Crystals of three elements: selection by effective electron mass

The search covers 8 crystals of three elements and seeks an effective electron mass of 0.605 mₑ, within 0.020 mₑ. Each step is one PBE+SOC calculation in SIESTA 5.4.2. All calculations use structures relaxed earlier with PBEsol.

Table: minimum direct gap for each candidate, from earlier calculations.

| candidate | structure | minimum direct gap (eV) |
|---|---|---|
| Ga2InP3 | I-4m2 | 1.4 |
| CsNaH2 | R-3m | 2.4 |
| Si2SnO6 | C2 | 3.6 |
| ZnCdSe2 | P3m1 | 0.8 |
| MgCdTe2 | P3m1 | 1.3 |
| CdSnSe2 | R3m | 0.8 |
| MgCdSe2 | P3m1 | 1.5 |
| Si2GeO6 | C2 | 4.9 |

Earlier results for crystals of three elements show that those with a larger minimum direct gap mostly have a larger effective electron mass. This guides the choice.

The search starts with CsNaH2, which gives 0.472 mₑ.

Since the value is too low, the next candidate has a larger minimum direct gap: Si2SnO6, with 3.6 eV. Result: 0.606 mₑ.

That is the crystal we were looking for, found after two runs.